At which biaxial strain in the (100) plane does the volume per atom of HfTiNi2Sn2 (Pmn2_1) come to 18.304 Å³, within 0.050 Å³? The search answers this with PET-MAD-S 1.6 calculations in UPET. Calculations are available only at 0, +1.5, +3 and +4.5 %.

Run 1 is at +4.5 % and gives 18.971 Å³. A result that is too high calls for a change of setting. The change is chosen because stretching a crystal usually gives it more volume. +3 % is taken next. It yields 18.624 Å³. A straight line through the last two runs reaches the target at about +1.6 %. The nearest available setting is +1.5 %. It gives 18.280 Å³. The result matches the target of 18.304 Å³ within the tolerance. No further run is needed.